The band gap of PbS (rock salt) should come to 0.246 eV (tolerance 0.005 eV). The strain along [001] under uniaxial stress is varied, and each setting is calculated with PBEsol in Quantum ESPRESSO. The available settings are -1.2, 0, +1.2 and +2.4 %, and no others can be run.

Run 1, at −1.2 %, yields 0.150 eV. First run used the outermost setting, and the value was too low. That leaves settings on one side only. Next: +1.2 %, which gives 0.226 eV. Moving further in the same direction, to +2.4 %, gives 0.248 eV. Target reached, and the search ends after three runs.